Finding a crystal with the right density among crystals of space group R-3m that contain oxygen

Which of these 11 crystals of space group R-3m that contain oxygen has a density of 4.28 g/cm³? We accept anything within 0.20 g/cm³ and check candidates one by one with PET-OMat-S calculations in UPET. For every candidate we already know the mean atomic mass, listed below.

| candidate | mean atomic mass (u) |
|---|---|
| MgCdO2 | 42.18 |
| Li2Cr3SO8 | 23.57 |
| Li4NiRu3O8 | 32.35 |
| Li4TaIr3O8 | 57.09 |
| Sr3Tc2O8 | 44.99 |
| AuAsO2 | 75.97 |
| GaInO2 | 54.14 |
| ScAgO2 | 46.21 |
| CoPtO2 | 71.50 |
| CaMnO2 | 31.75 |
| ScAuO2 | 68.48 |

Earlier results for crystals of space group R-3m that contain oxygen show that those with a higher mean atomic mass mostly have a higher density, and we use this to guide the choice. We start with ScAgO2, and its density comes out as 5.42 g/cm³. The result exceeds the target, so a lower mean atomic mass is needed. Li4NiRu3O8 has 32.35 u and gives 5.78 g/cm³. Li4NiRu3O8 doesn't follow the rule of thumb, since its result lies further from the target. So there is more to it than the mean atomic mass. Since the value is too high, we pick a candidate with a lower mean atomic mass. That is Li2Cr3SO8, at 23.57 u, which yields 3.77 g/cm³. If we draw a straight line through the last two points, the target sits near a mean atomic mass of 25.80 u. The nearest remaining candidate is CaMnO2, at 31.75 u, which gives 4.16 g/cm³. This result is close enough to 4.28 g/cm³, which makes it the crystal we were after.